# Screening crystals that contain carbon for a target shear modulus

Search among 13 crystals that contain carbon for a shear modulus of 172.99 GPa, tolerance 5.00 GPa. Method: PET-OMat-S in UPET, one candidate per run.

The table lists the formation energy for each candidate, from earlier calculations.

```
candidate   structure  formation energy (eV/atom)
LiZr4AlC2       P-6m2                      −0.533
TaSiC2            R3m                       0.064
V5C2N3           R-3m                      −0.808
Ti5CN4           C2/m                      −1.620
ZrMo2CN2       I4/mmm                      −0.468
Hf3V2CN4         R-3m                      −1.365
TaNb2Cr3C6        P-6                       0.132
Ti4AlInC2       P-6m2                      −0.717
TiTa2VC4         Pmmm                      −0.669
ScWC2        P6_3/mmc                      −0.468
Zr4CN3           C2/m                      −1.626
Ta3Nb2C5         Immm                      −0.595
Si3Ge3SnC         R3m                       0.273
```

In earlier results for crystals that contain carbon, formation energy and shear modulus mostly move in opposite directions. A higher formation energy points to a lower shear modulus. The next candidate is picked on that basis.

First candidate: ScWC2. Its shear modulus is 156.63 GPa. Too low, so we look for a lower formation energy. TiTa2VC4 has −0.669 eV/atom. It gives 180.80 GPa. A straight line through the last two results puts the target at a formation energy of about −0.604 eV/atom. Of those left, Ta3Nb2C5 comes nearest (−0.595 eV/atom). It gives 170.74 GPa. This is the crystal that was looked for. The search ends after three runs.